## Which biaxial strain in the (010) plane puts the mean nearest-neighbour distance of CdHgTeSe (Pmm2) where we want it

To find the biaxial strain in the (010) plane that brings the mean nearest-neighbour distance of CdHgTeSe (Pmm2) to 2.7310 Å (within 0.0010 Å), I ran a series of r2SCAN calculations with VASP. You can't pick an arbitrary value here. Runs are possible only at 0, +1, +2 and +3 %.

Starting at +3 %, the run gives 2.7490 Å. At this point the result is too high. The physics helps here: stretching a crystal usually moves its atoms apart. So +1 % is the sensible next step, and it returns 2.7317 Å. That meets the target within the tolerance, and the search ends here.